A target density of states near the Fermi level among films that contain hafnium

Using PBEsol in GPAW, I calculate the density of states near the Fermi level of one candidate at a time until one of 14 films that contain hafnium reaches 0.58 states/eV per atom, within 0.03 states/eV per atom. The following table lists the mean nearest-neighbour distance for every candidate, as known from earlier calculations.

| candidate | crystal structure | film | mean nearest-neighbour distance (Å) |
|---|---|---|---|
| HfCu(110) | CsCl type | 9.0 Å | 2.648 |
| HfCo(110) | CsCl type | 13.2 Å | 2.624 |
| HfOs(110) | CsCl type | 6.8 Å | 2.744 |
| HfTaNbC3(010) | Imm2 | 9.0 Å | 2.162 |
| Hf4CuAg(100) | C2/m | 22.7 Å | 2.845 |
| HfWC(11-20) | – | 8 Å, Hf at the surface | 2.100 |
| HfTa2Si4Ge2(001) | C222 | 6.7 Å | 2.641 |
| Zr3Hf(0001) | P6_3/mmc | 10.2 Å | 3.008 |
| Hf3Ge2(100) | P4/mbm | 10.6 Å | 2.688 |
| ScHfSi(11-20) | P6_3/mmc | 9.3 Å | 2.801 |
| Hf2Si3Ge(100) | C2 | 6.6 Å | 2.636 |
| HfTiSi2Ge2(100) | C2 | 6.5 Å | 2.590 |
| Y5Hf2B14(11-20) | – | 12 Å, Hf at the surface | 2.056 |
| HfNiGe2(100) | Pmn2_1 | 7.8 Å | 2.469 |

Among films that contain hafnium, a larger mean nearest-neighbour distance mostly goes with a higher density of states near the Fermi level, as earlier results show. This tells me which candidate to try.

The first candidate is HfTa2Si4Ge2(001). Its density of states near the Fermi level comes out as 0.87 states/eV per atom. That is too high, so I turn to a crystal with a smaller mean nearest-neighbour distance: HfNiGe2(100), whose mean nearest-neighbour distance is 2.469 Å. It gives 0.57 states/eV per atom. This crystal meets the requirement, so no further candidates need to be checked.